The target is a lattice parameter c of 3.545 Å (within 0.010 Å) for AgBiO2 (P4mm). Calculations with PET-OMAD-S in UPET 0.3.1 locate the required pressure. Within this study, simulations are restricted to 0, 1.5, 3, 4.5 and 6 GPa.

The first run, at 0 GPa, gives 3.683 Å. Because pressure usually shortens the lattice parameters, a result that is too high points to 1.5 GPa as the next setting. This run gives 3.618 Å.

Following a straight line through the latest pair of runs points to roughly 3.2 GPa. The calculation at 3 GPa returns 3.547 Å. This value is within the tolerance, and the search stops here after three runs.